To find a shear modulus of 22 GPa within 4 GPa among 11 crystals of space group Amm2, the candidates are calculated one by one with r2SCAN in VASP 6.6.1. For each candidate, the volume per atom is known from earlier calculations and is given below.

```
candidate   volume per atom (Å³)
AlGa3SbP3                  22.39
B4BiP3                     13.63
GaIn3Sb4                   33.64
B4SbP3                     13.18
Si7Ge                      20.40
B4AsP3                     12.14
Si5Ge2Sn                   22.39
AlIn3Sb2P2                 28.72
Si5Sn3                     25.11
TiPN3                      12.72
AlB3As4                    16.05
```

Within crystals of space group Amm2, earlier results link a larger volume per atom to a smaller value of shear modulus in most cases. The candidates are chosen accordingly.

The first candidate is B4SbP3, with a shear modulus of 139 GPa. Too high a value calls for a larger volume per atom, so GaIn3Sb4 (33.64 Å³) follows. It gives 24 GPa. This crystal fulfils the condition, which concludes the search.